The aim is to find the biaxial strain in its plane that brings the mean nearest-neighbour distance of GeSe (single layer) to 2.505 Å within 0.001 Å. We calculate this with PBEsol in Quantum ESPRESSO 7.5. We compute this quantity only at -3, -1.5, 0, +1.5 and +3 %.

The search begins at 0 %, which yields 2.502 Å. Being too low, this result needs a second run to indicate the direction. At -3 %, we obtain 2.508 Å. From a linear estimate, the target lies at about -1.5 %. The nearest setting we can use is -1.5 %, and it yields 2.505 Å. This run satisfies the tolerance and completes the search.

The runs appear below in the sequence in which we performed them.

```
strain (%)  mean nearest-neighbour distance (Å)
0                                         2.502
-3                                        2.508
-1.5                                      2.505
```